We want to find, among 11 crystals of space group Imma that contain cobalt, one with a mean nearest-neighbour distance of 2.46 Å give or take 0.02 Å. Each candidate is calculated in turn using MACE with MACE-MPA-0.

The table below lists the mean atomic mass of each candidate, which is already known.

| candidate | mean atomic mass (u) |
|---|---|
| YCoCu | 70.5 |
| ScCoPd | 70.1 |
| FeCo | 57.4 |
| CoNi | 58.8 |
| MnFeCoS4 | 42.6 |
| NbCoCu | 71.8 |
| MgCoGeO4 | 31.4 |
| TiNbCoRu | 75.2 |
| LaMnCo | 84.3 |
| FeCoSi4 | 37.9 |
| VMnCoS4 | 41.9 |

Earlier results for crystals of space group Imma that contain cobalt show that those with a higher mean atomic mass mostly have a larger mean nearest-neighbour distance. This guides which candidate to try next.

For LaMnCo, the first candidate, we get 2.70 Å. We need to come down, so we try ScCoPd, whose mean atomic mass of 70.1 u is lower. The calculation gives 2.63 Å. Going by a straight line through the last two points, the target should sit at a mean atomic mass of about 35.6 u. The best match still available is FeCoSi4, with 37.9 u. Its result is 2.33 Å. From the last two results, a linear estimate gives a mean atomic mass of about 51.9 u. FeCo, at 57.4 u, is the closest remaining candidate, and the calculation gives 2.46 Å. The result lies within the tolerance, which makes this crystal the answer.